Which of 12 aluminium-doped crystals that contain titanium has a substitution energy of -1.0 eV, within 0.1 eV? The substitution energy is calculated with r2SCAN in the unnamed plane-wave code, one candidate at a time.

Listed below is the change in volume per atom for each candidate, taken from earlier calculations.

| candidate | crystal structure | defect | change in volume (%) |
|---|---|---|---|
| Ti | hcp | Al-doped, cell of 36 atoms | -0.43 |
| Ti5Si3 | P6_3/mcm | Al-doped, cell of 48 atoms | 0.55 |
| Ti4Co7Ge6 | Im-3m | Al-doped, cell of 34 atoms | -0.01 |
| Ti10Si3Ge3 | P-62m | Al-doped, cell of 32 atoms | 0.80 |
| Ti3VSi2Ge2 | Pmmm | Al-doped, cell of 32 atoms | -0.36 |
| TiMoSi | Ima2 | Al-doped, cell of 24 atoms | 0.87 |
| Ti4Si5Ge3 | C2 | Al-doped, cell of 36 atoms | 0.10 |
| Ti3SiC2 | P6_3/mmc | Al-doped, cell of 48 atoms | 0.61 |
| TiSiGe | F222 | Al-doped, cell of 36 atoms | 0.61 |
| ZrTiSi2Ge2 | C2 | Al-doped, cell of 36 atoms | 0.50 |
| Ti2GaN | P6_3/mmc | Al-doped, cell of 32 atoms | 0.17 |
| ZrTiSi4 | Amm2 | Al-doped, cell of 30 atoms | 0.39 |

Guiding the choice is a trend from earlier results for aluminium-doped crystals that contain titanium: those with a larger change in volume per atom mostly have a higher substitution energy.

The first candidate is Al-doped Ti3SiC2, and its substitution energy comes out as 0.3 eV. Above target, so the search moves to a smaller change in volume per atom: Al-doped Ti4Co7Ge6 at -0.01 % gives -0.1 eV. Too high. Turning to a smaller change in volume per atom, the next candidate is Al-doped Ti (-0.43 %), which gives -1.0 eV. With a result matching -1.0 eV, this crystal is the one looked for. It took three runs.